### Finding the biaxial strain in the (0001) plane at which AlGa4InP6 (R3) reaches a given density

We wish to determine the biaxial strain in the (0001) plane for which AlGa4InP6 (R3) has a density of 3.876 g/cm³, allowing a tolerance of 0.010 g/cm³. Each trial is a calculation with PBEsol, carried out in VASP. Calculations are available only at the following settings: -2, -1, 0, +1 and +2 %.

The first run, at −1 %, gives 4.066 g/cm³. As the value found so far is too high and stretching a crystal usually lowers its density, the search continues with 0 %. The result at this setting is 4.007 g/cm³.

Drawing a straight line through the two most recent points, we expect the target at roughly +2.2 %. The closest setting we can use is +2 %. It gives 3.880 g/cm³. This agrees with the target within the tolerance, and the search concludes.